**Setting the mean nearest-neighbour distance of TiCrCN (Cm) through the biaxial strain in the (001) plane**

To find the biaxial strain in the (001) plane for which the mean nearest-neighbour distance of TiCrCN (Cm) is 2.0643 Å (within 0.0030 Å), I ran a series of PBEsol calculations in Quantum ESPRESSO 7.5. Only -2.4, -1.2, 0, +1.2 and +2.4 % can be used as settings.

I started at 0 %, which gives 2.0520 Å. I found the value to be too low. As stretching a crystal usually moves its atoms apart, the next setting to try was +1.2 %, and it gave 2.0652 Å. That is close enough to the target of 2.0643 Å, and no further runs were needed.